Which of 10 crystals that contain scandium has a maximum zone-centre phonon frequency without LO shift of 210 cm⁻¹, within 20 cm⁻¹? We calculate the maximum zone-centre phonon frequency without LO shift one candidate at a time with PBE in the unnamed code.

The mean atomic masses of all candidates are available beforehand and listed here:

```
candidate  structure  mean atomic mass (u)
ScGaIn2N4         Cm                  50.0
ScClO         P4/nmm                  32.1
YScSn         I4/mmm                  84.2
ScGaAu2S4      P-3m1                  79.6
Sc3Al2N5      I4/mmm                  25.9
Sc3In2N5      I4/mmm                  43.5
ScBiO3           R3c                  60.4
Sc3Ga2N5      I4/mmm                  34.4
ScTaCo2       P4/mmm                  85.9
ScBiO3          R-3c                  60.4
```

Earlier results for crystals that contain scandium point to a trend. A higher mean atomic mass mostly comes with a lower maximum zone-centre phonon frequency without LO shift, so we pick candidates accordingly.

We start with ScClO. Its maximum zone-centre phonon frequency without LO shift comes out as 601 cm⁻¹.

The last value is too high. A higher mean atomic mass points to YScSn, at 84.2 u, which gives 221 cm⁻¹.

The value is within the tolerance, so the search ends with this crystal after two runs.